To find the pressure that brings the elastic constant C44 of HfO2 (P4_2/nmc) to 48 GPa within 1 GPa, runs with PBEsol in Quantum ESPRESSO 7.5 are made at several settings. Runs could be performed at 0, 2.5, 5 and 7.5 GPa and at no other settings.

At 0 GPa, the first run yields 33 GPa.

With the first run placed at the extreme end of the range and its result too low, the search could only move in one direction. 2.5 GPa was therefore tried next, giving 41 GPa.

Drawing a straight line through the last two results puts the target near 4.7 GPa, so the next run is at 5 GPa, the closest setting available. It gives 48 GPa.

That result is within the tolerance, and no further runs were needed.

All of the runs just described appear in the table below, arranged in the order they were performed.

| pressure (GPa) | C44 (GPa) |
|---|---|
| 0 | 33 |
| 2.5 | 41 |
| 5 | 48 |